**Search over pressure for a target mean nearest-neighbour distance in ZrHf7C8 (C2/m)**

At which pressure does ZrHf7C8 (C2/m) reach a mean nearest-neighbour distance of 2.2889 Å, to within 0.0020 Å? This is settled by PET-OMat-S calculations run in UPET 0.3.1. Runs can be done at 0, 2.5, 5 and 10 GPa only.

A first run is made at 5 GPa and gives 2.3043 Å. Result too high at this point. It is known that pressure usually brings the atoms closer together. Following that, 10 GPa was tried and gave 2.2896 Å. Close enough to 2.2889 Å. Done after two runs.